On the pressure needed for a given density in RbKBrF (Pmmm)

For RbKBrF (Pmmm), the aim is a density of 3.779 g/cm³, within 0.020 g/cm³, and the pressure needed for it is sought through calculations with PBEsol in GPAW. Runs could be performed at 0, 1, 2 and 3 GPa and at no other settings.

Starting at 0 GPa, the value obtained is 3.495 g/cm³.
Here the value was too low, and pressure raises the density. The next setting chosen on that basis was 1 GPa, giving 3.657 g/cm³.
On a straight line through the two latest results, the target falls at about 1.8 GPa, and the run at 2 GPa, the nearest available setting, gives 3.793 g/cm³.
The result falls within the tolerance, which concluded the search.